Searching crystals of space group Pmn2_1 for a wanted formation energy

The task: among 8 crystals of space group Pmn2_1, find a crystal with a formation energy of -0.1142 eV/atom, within 0.0200 eV/atom. The unnamed code with r2SCAN+D4 calculates one candidate after another.

The table below lists the mean nearest-neighbour distance of every candidate, taken from earlier calculations.

| candidate | mean nearest-neighbour distance (Å) |
|---|---|
| CuAgAs2Se2 | 2.403 |
| GaAlP2 | 2.357 |
| Ga2PN | 2.051 |
| CuAgAs2Te2 | 2.486 |
| In2PN | 2.259 |
| B2PN | 1.677 |
| Al2PN | 2.012 |
| CuAgAs2S2 | 2.291 |

The choice follows a trend from earlier results for crystals of space group Pmn2_1: those with a larger mean nearest-neighbour distance mostly have a higher formation energy.

A first calculation for Ga2PN yields -0.3776 eV/atom. This is too low, so the next candidate has a larger mean nearest-neighbour distance: CuAgAs2S2, with 2.291 Å. It gives -0.2017 eV/atom. Joining the last two results by a straight line, we expect the target at a mean nearest-neighbour distance of about 2.410 Å. CuAgAs2Se2, at 2.403 Å, lies nearest and gives -0.1084 eV/atom. The crystal thus fulfils the condition, and the search ends after three runs.